**Selecting among crystals that contain magnesium by elastic constant C44**

The aim is to find which of 10 crystals that contain magnesium has an elastic constant C44 of 73.1 GPa, to within 2.0 GPa. The elastic constant C44 is calculated with MACE-MPA-0 in MACE, one candidate at a time. Earlier calculations provide the formation energy of every candidate, as listed in the following table.

| candidate | structure | formation energy (eV/atom) |
|---|---|---|
| Mg3Pb2As2O2 | I4/mmm | -1.00 |
| MgHfN2 | P3m1 | -1.43 |
| MgTiO3 | R-3 | -3.12 |
| MgGa6Pd | P4/mmm | -0.21 |
| Mg2Zn3CdTe6 | P3m1 | -0.62 |
| MgAlInO4 | R3m | -2.55 |
| MgOsO3 | R-3c | -1.60 |
| MgCo3C | Pm-3m | -0.07 |
| MgHgS2 | P3m1 | -0.77 |
| MgZnS2 | R3m | -1.10 |

Among crystals that contain magnesium, a higher formation energy has mostly gone with a lower elastic constant C44 in earlier results, and the choice of candidates is guided by this.

First, Mg2Zn3CdTe6 is calculated, giving an elastic constant C44 of 13.2 GPa.

The value is too low. A crystal with a lower formation energy is taken next, MgAlInO4 (-2.55 eV/atom), and gives 72.9 GPa.

The target is reached with MgAlInO4, at 72.9 GPa.